The elastic constant C12 of 12 crystals that contain copper is calculated one by one with PET-MAD-S 1.6 (UPET) until one reaches 38.5 GPa within 3.0 GPa.

From earlier calculations, formation energy is already available for each candidate:

\begin{tabular}{lr}
\hline
candidate & formation energy (eV/atom) \\
\hline
Cs2CuBiCl6 (P4/mmm) & -1.4813 \\
CuAgPdSn (F-43m) & -0.0753 \\
Y3CuN (Pm-3m) & -0.7508 \\
CuAgSi (P6\_3/mmc) & 0.2342 \\
V3InCu3Pd (P4mm) & 0.0157 \\
CuAuSn2 (R-3) & -0.0478 \\
NaCuICl (P4/mmm) & -1.0162 \\
ThCu2Si2 (P4/nmm) & -0.5375 \\
ScCuTe2 (R-3m) & -0.7557 \\
Al6Cu2Ru (P-3m1) & -0.2658 \\
Y4Zn2CuIr (R-3m) & -0.5231 \\
Cu3SeS2 (P3m1) & -0.2599 \\
\hline
\end{tabular}

Among crystals that contain copper, those with a higher formation energy have mostly had a higher elastic constant C12 in earlier results, so the search uses formation energy as a guide.

1. Began with CuAgPdSn, which gives 106.4 GPa.
2. Above target, so lower formation energy next: NaCuICl, formation energy -1.0162 eV/atom, gives 37.7 GPa.

This is the crystal sought. Search closed.